Question: which share of Te replaced by S gives MgCd3Te2Se2 (Pm) a band gap of 1.71 eV, within 0.03 eV? It is answered by runs with LAK in VASP. The crystal structures were relaxed beforehand with another method, PBEsol. Results can be obtained for 0, 25, 50, 75 and 100 %, and for no other settings.

To begin, 100 % is tried, giving 1.99 eV.
At the outermost setting the value was already too high. The remaining settings therefore all lie on one side, and 75 % comes next, giving 1.90 eV.
Next comes 25 %, the available setting nearest to 22 %, where a straight line through the last two runs reaches the target. It gives 1.59 eV.
The straight line through the last two points meets the target near 44 %. Next, then, is 50 %, with 1.73 eV.
This is within the tolerance, so the search ends here.